Candidate crystals of two elements for a prescribed density

The question is which of 12 crystals of two elements has a density of 7.69 g/cm³, to within 0.40 g/cm³. Candidates are calculated one after the other with MACE-MPA-0 in MACE 0.3.16. The candidates and their known mean atomic masses are listed below.

```
candidate  structure  mean atomic mass (u)
TiBi       rock salt                128.42
CuIr          P4/mmm                127.88
ZnTe          P6_422                 96.49
Fe2Ni5          C2/m                 57.88
RuW             R-3m                142.45
NiHg       CsCl type                129.64
CoRh         WC type                 80.92
InSn3          I-42d                117.74
CoB        NiAs type                 34.87
TiC          WC type                 29.94
Ta5W            P2/m                181.43
NiRh2         I4/mmm                 88.17
```

For crystals of two elements, those with a higher mean atomic mass have mostly shown a higher density in earlier results. The choice of the next candidate follows this pattern. For the first candidate, NiRh2, the density is 11.03 g/cm³. This result is too high. A crystal with a lower mean atomic mass is taken next. This is Fe2Ni5, with a mean atomic mass of 57.88 u, and it gives 8.55 g/cm³. Drawing a straight line through the two latest results gives a mean atomic mass of roughly 47.38 u. Among those left, CoB lies nearest, at 34.87 u. It yields 7.10 g/cm³. The search ends without a match. The results so far and the rule that guided the search put the mean atomic mass of the wanted crystal between 34.87 u and 57.88 u. None of the untried candidates falls in that range. The closest result was that of CoB, at 7.10 g/cm³.